### Looking through crystals with the half-Heusler structure that contain phosphorus for a given Young's modulus

Among 9 crystals with the half-Heusler structure that contain phosphorus, we want the one that reaches a Young's modulus of 194.5 GPa, within 6.0 GPa. We compute the Young's modulus with PBEsol in VASP, one crystal after another.

Earlier calculations tell us the formation energy of all the candidates. Let us write them down.

| candidate | formation energy (eV/atom) |
|---|---|
| MgNiP | -0.4723 |
| ScNiP | -1.1116 |
| MnPtP | -0.2209 |
| ZrCoP | -1.0613 |
| TaRuP | -0.5302 |
| NaZnP | -0.2238 |
| LiMgP | -0.7652 |
| LuNiP | -0.9911 |
| YPtP | -1.0841 |

Here the formation energy helps us. For crystals with the half-Heusler structure that contain phosphorus, earlier results show that a higher formation energy mostly means a lower Young's modulus, so we pick candidates accordingly.

1. We try MgNiP first and find 109.6 GPa.
2. That lands too low. We choose LuNiP, which has a lower formation energy of -0.9911 eV/atom, and get 145.2 GPa.
3. Too low. We move to a lower formation energy and take ScNiP, whose formation energy is -1.1116 eV/atom. It gives 195.6 GPa.

This crystal meets 194.5 GPa, and we need to look no further.